This search covers 12 crystals that contain sulfur. The target is a band gap of 0.786 eV, within 0.090 eV. We run PBE in GPAW with local orbitals for one candidate at a time. Structure relaxation was a separate step. It used another method, PBEsol.

Below is the mean atomic mass of each candidate. These values are already known.

| candidate | mean atomic mass (u) |
|---|---|
| MgCu2SnS4 (I-4) | 50 |
| BeSe4S (I-4) | 59 |
| SnPb3TeSe2S (Pmmm) | 132 |
| Zn4SeS3 (P3m1) | 55 |
| MgAg2SnS4 (I-4) | 61 |
| ZnS (P6_3mc) | 49 |
| Ba2CaWS6 (I4/m) | 69 |
| In4SeS3 (Pm) | 79 |
| Sc2PbS4 (Pnma) | 61 |
| Na2Zn2S3 (P2_1/c) | 39 |
| Zn4SeS3 (P-43m) | 55 |
| VBS4 (I-4) | 32 |

We use a trend from earlier results. In crystals that contain sulfur, a higher mean atomic mass usually comes with a smaller band gap.

1. The search begins with Zn4SeS3 (P3m1), which gives 1.679 eV.
2. The result is too high. Next comes a crystal with a higher mean atomic mass. We take In4SeS3 (79 u) and get 0.731 eV.

So this crystal is the one we wanted. We stop.